At which biaxial strain in the (0001) plane does the density of Y2Ga3InN6 (P31m) reach 5.658 g/cm³, within 0.010 g/cm³? To answer this I ran calculations with PET-MAD-S 1.6 in UPET 0.3.1. Please keep in mind that the runs are restricted to -3, -2, -1 and 0 %.

The first run, at -2 %, gave 5.785 g/cm³. It is known that stretching a crystal usually lowers its density. As the value was too high, the next run used 0 %, and the result was 5.651 g/cm³. With this result the target is met within the tolerance, after two runs.